This entry searches 12 crystals of four elements for an effective hole mass of 1.1 mₑ, within 0.1 mₑ. Each candidate is calculated in turn with r2SCAN in the unnamed plane-wave code. For each candidate, the band gap is known from earlier calculations. The values follow.

| candidate | band gap (eV) |
|---|---|
| MgAlGaSe4 (I-4) | 2.9 |
| Pb8Te4SeS3 (I4/mmm) | 0.3 |
| Li4Cu3AgS4 (I-42m) | 0.6 |
| ZnCdHgTe3 (P3m1) | 0.5 |
| HfAlCN (P3m1) | 0.4 |
| Li2La2Si3O10 (I4/mmm) | 3.2 |
| La3Si2N3O4 (I-4m2) | 1.4 |
| GaIn2BP4 (Pm) | 0.5 |
| CaAl4As4Se (R3m) | 1.6 |
| AlGa2Sb2As (C222_1) | 0.8 |
| AlGaCu2Te4 (I-4) | 1.0 |
| HfTiGe2O8 (Immm) | 2.0 |

Within crystals of four elements, the effective hole mass is mostly larger where the band gap is larger. Earlier results show this trend. It guides which candidate comes next. The search starts with ZnCdHgTe3. The result is 0.1 mₑ. The result is below the target. The next candidate should have a larger band gap. HfTiGe2O8, at 2.0 eV, gives 1.7 mₑ. A linear estimate from the last two results gives a band gap of about 1.4 eV. The closest remaining candidate is La3Si2N3O4, at 1.4 eV. The result is 1.1 mₑ. The crystal meets the target. No further candidates are needed.